### Tuning the minimum direct gap of ZrHfTiSiO8 (I-4m2) through the biaxial strain in the (110) plane

This study searches for the biaxial strain in the (110) plane that brings the minimum direct gap of ZrHfTiSiO8 (I-4m2) to 3.469 eV, to within 0.010 eV, using PBE calculations in CP2K 2026.2. Runs can be performed at -1, 0, +1 and +2 %, and at no settings in between.

At 0 %, the first calculation gives a value of 3.612 eV. This is too high, and a single run does not show which direction to go, so a second run is made at +1 %. It gives 3.540 eV. According to a straight line through the previous two runs, the target lies at about +2.0 %. At +2 %, the setting closest to this, the calculation gives 3.465 eV. Since this falls within the tolerance, the search is finished.